**Finding the biaxial strain in the (001) plane at which GaP (zinc blende) has the desired volume per atom**

This search concerns GaP (zinc blende): which biaxial strain in the (001) plane brings its volume per atom to 21.41 Å³, within 0.03 Å³? Each run is a calculation with PBE in CP2K. The available settings are limited to 0, +0.8, +1.6 and +2.4 %, and no runs can be made at other values.

The initial run at +2.4 % gives a value of 21.62 Å³. As stretching a crystal usually gives it more volume, and the present result is too high, the setting +0.8 % lies on the appropriate side. Its run gives 21.23 Å³. A straight line through the last two runs reaches the target at about +1.54 %. The nearest setting available is +1.6 %, which gives 21.43 Å³. This is within the tolerance, and the search ends here.

For reference, the runs are collected in the following table in the order carried out.

| strain (%) | volume per atom (Å³) |
|---|---|
| 2.4 | 21.62 |
| 0.8 | 21.23 |
| 1.6 | 21.43 |